The aim here is to find the pressure at which Al3AsP2 (P3m1) attains a mean nearest-neighbour distance of 2.363 Å, to within 0.002 Å. The answer comes from calculations with PBEsol, run in VASP 6.6.1. Within this study, a crystal can be computed at 0, 1, 2 and 4 GPa only.

An initial run is made at 0 GPa, and it gives 2.382 Å.

It is well established that pressure usually brings the atoms closer together. As the current result was too high, the setting 1 GPa was the sensible next choice, and it returned 2.373 Å.

The two latest results, joined by a straight line, suggest about 2.1 GPa. At 2 GPa, the closest available value, the calculation gives 2.364 Å.

This meets the target within the tolerance, and three runs were needed in all.